The task is to find the biaxial strain in the (001) plane that gives TiTaO4 (I-4m2) a mean nearest-neighbour distance of 2.0030 Å, to within 0.0010 Å. The runs use PBEsol in VASP. Calculations are available only at the following settings: -0.8, 0, +0.8 and +1.6 %.

Starting at 0 %, the run gives 1.9914 Å. So far the result is too low. It is known that stretching a crystal usually moves its atoms apart. The search therefore continues with +1.6 % and obtains 2.0030 Å. The result is close enough to the target of 2.0030 Å, and the search stops here.